Using Quantum ESPRESSO 7.5 with PBEsol, a series of runs is made to locate the share of P replaced by S at which the distance to the site's neighbours of TaNbP2 (Pmm2) matches 2.519 Å to within 0.001 Å. The available runs are restricted to 0, 6.25, 12.5 and 25 %.

At 25 %, the starting point, the result is 2.513 Å. Next is 12.5 %, which gives 2.516 Å. It was chosen because the first run, at an extreme of the range, gave a value below the target, so only one side of the range was left to search. The last step went the right way but not far enough, so the next run is at 6.25 %, further on. It gives 2.519 Å. That lies within tolerance of the target of 2.519 Å, and the search stops after three runs.